At what strain along [1-100] under uniaxial stress does NaLiTa2O6 (R32) reach a minimum direct gap of 2.93 eV, to within 0.01 eV? Calculations with PBE in CP2K 2026.2 can settle this. For this one, runs can be done at 0, +1.5, +3 and +4.5 % and nowhere in between.

A first calculation at 0 % comes out at 3.03 eV.

Too high on the first try, and that try was already at one end of the range. So the remaining candidates all lie on one side, and the next run uses +3 %, giving 2.93 eV. That meets the target within the tolerance, and the search ends here.